The question now is which of 13 crystals of two elements has a maximum zone-centre phonon frequency without LO shift of 243 cm⁻¹, to within 6 cm⁻¹. I calculate the maximum zone-centre phonon frequency without LO shift with MEAM in LAMMPS, one candidate at a time. Each candidate comes with a known mean atomic mass, given in this table.

| candidate | mean atomic mass (u) |
|---|---|
| Fe3Ni5 (Pmm2) | 57.62 |
| MnFe3 (P2/m) | 55.62 |
| TiAl3 (Cu3Au type) | 32.20 |
| MnCo3 (R-3m) | 57.93 |
| Mn3Co5 (Im-3m) | 57.43 |
| Co2Ni (CdI2 type) | 58.85 |
| NiPd (WC type) | 82.56 |
| Ni3Pd2 (C2/m) | 77.78 |
| Al2Ni (P-3m1) | 37.55 |
| CuPt (P4/mmm) | 129.31 |
| MgAl3 (Cmmm) | 26.31 |
| Ni2Pd (P-3m1) | 74.60 |
| TiAl (P4/mmm) | 37.42 |

For crystals of two elements, I know from earlier results that the maximum zone-centre phonon frequency without LO shift mostly falls as the mean atomic mass rises. Where I need a lower maximum zone-centre phonon frequency without LO shift, I pick a candidate whose mean atomic mass is higher.

1. For CuPt, the first candidate, I find 186 cm⁻¹.
2. Too low, then. I move to NiPd, whose mean atomic mass is lower at 82.56 u, and get 230 cm⁻¹.
3. A straight line through the last two results puts the target at a mean atomic mass of about 68.75 u. Of the crystals left, Ni2Pd comes nearest, at 74.60 u, and it gives 254 cm⁻¹.
4. A linear estimate from the last two runs gives a mean atomic mass of about 78.25 u. The closest candidate still available is Ni3Pd2, at 77.78 u, and it comes out at 243 cm⁻¹.

The result lies within the tolerance of the target, which makes this the crystal I wanted.